I searched for the share of I replaced by F that gives KI (rock salt) a Young's modulus of 15.5 GPa, accepting a deviation of 0.8 GPa. All runs used PBEsol with VASP. Runs are possible at 0, 25, 50, 75 and 100 % and at no other settings.

At 75 %, the calculation gives 26.6 GPa.
The value is above the target. Since one point does not indicate the direction, I tried 50 % next, which gave 20.7 GPa.
A straight line through the last two runs reaches the target at about 28 %. The nearest available setting is 25 %, which gave 17.8 GPa.
Drawing a straight line through the two most recent points puts the target near 5 %, so the next run is at 0 %, the closest setting available, and it yields 15.7 GPa.
This meets the target within the tolerance. The search is complete after four runs.